The pressure at which the lattice parameter c of Zr2HfGeO8 (P-4m2) reaches 10.629 Å, within 0.020 Å, was determined by calculations with PBE in VASP 6.6.1. The answer has to be looked for among 0, 2.5, 5 and 10 GPa, since runs are possible at these settings only.

First, a run at 0 GPa was made, giving 10.728 Å.

It is known that pressure usually shortens the lattice parameters. With the current value too high, the search was therefore moved to 5 GPa, where 10.555 Å was found.

A linear estimate from the last two runs puts the target at about 2.9 GPa, so the nearest setting available, 2.5 GPa, was used next. It gave 10.636 Å.

This agrees with the target of 10.629 Å within the tolerance. In total, three runs were made.